Tuning the minimum optical phonon frequency of SnO2 (rutile) by biaxial strain in the (100) plane

We look for the biaxial strain in the (100) plane at which the minimum optical phonon frequency of SnO2 (rutile) reaches 127.1 cm⁻¹, within 1.0 cm⁻¹, using r2SCAN in VASP 6.6.1. The available settings are -0.75, 0, +0.75 and +1.5 %, and runs are limited to these.

At −0.75 %, the first result is 115.4 cm⁻¹. Starting from an extreme setting left just one direction open once the first value proved too low. Next in line is +0.75 %, which yields 123.2 cm⁻¹. From a straight line through the two latest results, the target should lie near +1.50 %. The closest setting, +1.5 %, gives 129.5 cm⁻¹. The search ends without a match. Between the neighbouring settings +0.75 % and +1.5 % the results bracket 127.1 cm⁻¹, but both miss the tolerance. +1.5 % comes closest at 129.5 cm⁻¹. Interpolating linearly, the target would be reached at about +1.21 %.